We have 9 crystals of two elements. We want one with an elastic constant C44 of 86 GPa, give or take 3 GPa. Each candidate is calculated in turn, using revPBE in VASP.

Each candidate's mean nearest-neighbour distance is known from earlier calculations. The table lists them.

\begin{tabular}{lrr}
\hline
candidate & structure & mean nearest-neighbour distance (Å) \\
\hline
VC & rock salt & 2.0893 \\
ZrN & rock salt & 2.3066 \\
TiN & rock salt & 2.1361 \\
CoSi2 & fluorite & 2.3284 \\
HfZn2 & cubic Laves & 2.7683 \\
ScN & rock salt & 2.2715 \\
ZrC & rock salt & 2.3637 \\
TiC & rock salt & 2.1777 \\
TaZn2 & cubic Laves & 2.6742 \\
\hline
\end{tabular}

We can use a trend seen in crystals of two elements. Those with a larger mean nearest-neighbour distance mostly have a lower elastic constant C44.

First up: HfZn2. We get an elastic constant C44 of 57 GPa. With the result below the target, the search moved to ZrC, whose mean nearest-neighbour distance is smaller at 2.3637 Å, and obtained 150 GPa. A linear estimate from the last two results points to a mean nearest-neighbour distance near 2.6421 Å. The closest remaining candidate is TaZn2, with 2.6742 Å. Its result is 87 GPa. So this is the crystal that matches the target of 86 GPa. The search ends.